**Finding a crystal with a given volume per atom among crystals of space group I-4m2**

We now ask which of 9 crystals of space group I-4m2 has a volume per atom of 25.828 Å³, within 0.600 Å³, calculating the volume per atom for one candidate at a time with WC in GPAW 26.7.0. As a guide, the following table gives the known mean atomic mass of each candidate.

```
candidate   mean atomic mass (u)
AlIn2Sb2As                  95.8
Ga3As2P                     65.0
In2AgAsSe2                  95.1
Ga2BAsP2                    47.9
Al3P2N                      26.2
In3Sb2As                   110.5
Ga3SbAs2                    80.1
ZrTiO4                      33.8
Zn3SeS2                     56.5
```

For crystals of space group I-4m2, earlier results suggest that the mean atomic mass and the volume per atom tend to rise together: a higher mean atomic mass mostly comes with a larger volume per atom. This helps us choose among the candidates.

Beginning with ZrTiO4, we find a volume per atom of 12.731 Å³. Since the value is too low, the search turns to a higher mean atomic mass, choosing In2AgAsSe2 (95.1 u). It gives 27.590 Å³. A linear estimate from the last two results places the target near a mean atomic mass of 87.8 u. Among those left, Ga3SbAs2 comes closest with 80.1 u, and the calculation gives 24.832 Å³. So the search comes to an end without finding the crystal. If the guiding rule holds, its mean atomic mass ought to lie between 80.1 u and 95.1 u, and the results gathered so far agree with that, but no candidate we have not yet tried has a mean atomic mass in this range. The closest value we obtained was 24.832 Å³, for Ga3SbAs2.